The question is which of 9 crystals that contain oxygen reaches a volume per atom of 8.242 Å³, with a tolerance of 0.300 Å³. PET-MAD-S 1.6 calculations in UPET 0.3.1 test one candidate at a time. Already available for each candidate is its mean atomic mass, as follows.

| candidate | structure | mean atomic mass (u) |
|---|---|---|
| Si3GeO8 | P2/m | 23.7 |
| WSiGe2O8 | Cmm2 | 40.4 |
| NaLiNb2O6 | R3 | 31.2 |
| SiGeAs2O | Cc | 53.3 |
| LiAlO2 | R-3m | 16.5 |
| Li2VAgO4 | P-6m2 | 29.6 |
| TaNbIn2O8 | P2 | 52.6 |
| K2InBO4 | F-43m | 33.5 |
| MgCd3O4 | Amm2 | 53.2 |

Earlier results for crystals that contain oxygen link mean atomic mass and volume per atom: where the mean atomic mass is higher, the volume per atom is mostly larger. This rule guides the search.

Calculated first, SiGeAs2O gives a volume per atom of 20.811 Å³. That lies above the target. Choosing a lower mean atomic mass leads to LiAlO2, at 16.5 u, which gives 7.950 Å³. This crystal meets the target within the tolerance, which ends the search.